At what biaxial strain in the (0001) plane does the in-plane stress of W4Se5S3 (P3m1) come to 2.37 GPa, within 0.50 GPa? This is answered by calculations with PET-OMat-S+D3(BJ), carried out in UPET. The settings covered by the runs are -2, -1, +1 and +2 %. No other settings can be checked with this data.

A first run is made at +2 %. It gives 4.60 GPa. We know that more stretching needs more tensile stress. With the value so far too high, the next run is placed at +1 %. It gives 2.37 GPa. This meets the target of 2.37 GPa within the tolerance. The search took two runs in total.